Goal: a formation energy of -0.7273 eV/atom (tolerance 0.0200 eV/atom) among 10 crystals that contain platinum. Method: HSE06 in the unnamed code, one candidate per run.

The mean nearest-neighbour distance of each candidate is known from earlier calculations and is listed below.

```
candidate,mean nearest-neighbour distance (Å)
NiPtGe (P4/nmm),2.38
PtSe2 (Pa-3),2.53
Al8AgAu4Pt3 (P1),2.53
TaAg2Pt2 (Cm),2.73
Cu3Pt (I4/mmm),2.61
Pd5Pt3 (R-3m),2.76
CoPtCl6 (R-3),2.35
Zr3Al3Cu2Pt (P-62m),2.61
Al4Ni3Pt (Cmmm),2.51
Pt4Si5Ge3 (P-43m),2.51
```

For crystals that contain platinum, earlier results show that a larger mean nearest-neighbour distance mostly goes with a higher formation energy, and I choose the next candidate on that basis.

I started with NiPtGe and obtained -0.5052 eV/atom. To bring the value down, I picked CoPtCl6, with a smaller mean nearest-neighbour distance (2.35 Å), and got -0.7266 eV/atom. This is the crystal the search was meant to find, and no further candidates need checking.